Setting the mean nearest-neighbour distance of SiGe3 (P3m1) through the biaxial strain in the (0001) plane

This workflow searches for the biaxial strain in the (0001) plane that brings the mean nearest-neighbour distance of SiGe3 (P3m1) to 2.3968 Å (tolerance 0.0020 Å). Each run is an LDA calculation in VASP. No intermediate settings are available, as runs are limited to -1.5, -0.75, 0, +0.75 and +1.5 %.

We start at +1.5 %, which gives 2.4140 Å. Because stretching a crystal usually moves its atoms apart and the current value is too high, the workflow selects 0 % as the next setting. It returns 2.3974 Å. That is within the tolerance of the target value, and no further runs are needed.